The aim is to find the pressure at which the minimum direct gap of GaAlP2 (P-4m2) reaches 1.938 eV, to within 0.005 eV. This is answered with r2SCAN calculations in the unnamed plane-wave code. The set of permitted settings is limited to 0, 1.5, 3 and 4.5 GPa, and any run must use one of these.

At 0 GPa, the starting point, the result is 1.981 eV.

Next is 1.5 GPa, which gives 1.953 eV. It was chosen because the first run, at an extreme of the range, gave a value above the target, so only one side of the range was left to search.

A straight line through the last two runs reaches the target at about 2.3 GPa. The nearest available setting is 3 GPa, which gives 1.926 eV.

The target of 1.938 eV falls between the results for 1.5 GPa and 3 GPa, two neighbouring settings, and outside the tolerance of both. The search therefore closes with no setting found. The nearest result is 1.926 eV, from 3 GPa, and a straight-line estimate places the target at about 2.3 GPa.